We look for a crystal with a density of 7.753 g/cm³, within 0.200 g/cm³, among 10 crystals that contain tantalum. Candidates are calculated one at a time with PBE, using VASP. The known mean atomic mass of all candidates is listed below.

| candidate | structure | mean atomic mass (u) |
|---|---|---|
| Ta2Ni | antifluorite | 140.2 |
| TaAlWMo | F-43m | 121.9 |
| LuYTaNbO8 | P2 | 55.5 |
| LaTaPb2O6 | Amm2 | 83.0 |
| Ta2Si3Ge3C2 | Imm2 | 68.8 |
| Ta2Nb4C3N3 | Pc | 67.6 |
| HfTaCo4Si4 | Cmmm | 70.8 |
| Ta2V2C3N | Fmm2 | 64.2 |
| TaCdSe2 | P-6m2 | 112.8 |
| CsKTaCl6 | F-43m | 62.9 |

The selection is guided by a trend seen in earlier results for crystals that contain tantalum: a higher mean atomic mass mostly comes with a higher density.

A first calculation for Ta2Ni gives a density of 13.262 g/cm³. Since the value is too high, the next choice is LaTaPb2O6, with a lower mean atomic mass of 83.0 u. The result is 7.423 g/cm³. The result is below the target. We therefore move to a crystal with a higher mean atomic mass, namely TaCdSe2 (112.8 u), which gives 7.787 g/cm³. The result lies within the tolerance, which makes this the crystal the search set out to find.